### Effect of biaxial strain in the (001) plane on the static permittivity of KNaLi2Se2 (P4mm)

At which biaxial strain in the (001) plane does the static permittivity of KNaLi2Se2 (P4mm) reach 10.96, within 0.20? Calculations with PBE in VASP answer this. Values are available at -2, -1, 0 and +2 %. Other settings have no entries.

The first run, at 0 %, gives 11.59. This is above the target, and the direction is not yet known. The next run is at -2 % and gives 10.31. The last two runs give a linear estimate of about -1.0 %. The next run is at -1 %, the nearest available setting. It gives 10.94. This matches the target of 10.96 within the tolerance. The search stops after three runs.